Searching among crystals of three elements for a crystal with a prescribed formation energy

The task is to identify, among 10 crystals of three elements, a crystal whose formation energy equals -0.682 eV/atom within 0.080 eV/atom. Calculations are performed with SevenNet-0 in SevenNet for one candidate at a time. To guide the search, we use the mean atomic mass, which is known for each candidate and is shown below.

```
candidate,structure,mean atomic mass (u)
LiSc2Ir,Heusler,72.27
VNiPt,Imm2,101.57
TiMoC,P3m1,51.94
RbAlO2,Pna2_1,36.11
LiBiO3,R-3,52.78
Sn3PbTe4,Pm-3m,134.22
Al2In3Sb5,Imm2,100.72
MgCdSe2,R-3m,73.66
MnWSn,P6_3/mmc,119.16
MgZnO2,R-3m,30.42
```

For crystals of three elements, earlier results indicate that a higher mean atomic mass mostly comes with a higher formation energy, so the next candidate is picked accordingly. For MnWSn, with which the search opens, the result is 0.540 eV/atom. The result is above the target, so we continue with LiSc2Ir, a candidate with a lower mean atomic mass (72.27 u), and obtain -0.675 eV/atom. The crystal therefore matches the target within the tolerance and is the one the search was looking for.